Which share of F replaced by Cl brings the band gap of BiF3 (ReO3 type) to 1.10 eV, within 0.03 eV? PBEsol calculations in VASP 6.6.1 give the answer. Settings are limited to 0, 33.3, 66.7, 83.3 and 100 %.

The search starts at 0 %, which gives 2.96 eV. Because the first run already sits at the end of the available range and its result is too high, the search continues on the one remaining side with 33.3 %, which yields 1.60 eV. The last step went the right way but not far enough, so the next run goes further, to 66.7 %: 1.28 eV. The linear estimate from the last two runs is about 85 %, so the next run is at 83.3 %, the nearest setting: 1.21 eV. The step helped but was too small, so 100 % is tried next and gives 1.04 eV. Between the neighbouring settings 83.3 % and 100 % the result crosses the target 1.10 eV, yet both miss the tolerance. 100 % is the closest, at 1.04 eV, and a straight line between the two results meets the target at roughly 94 %.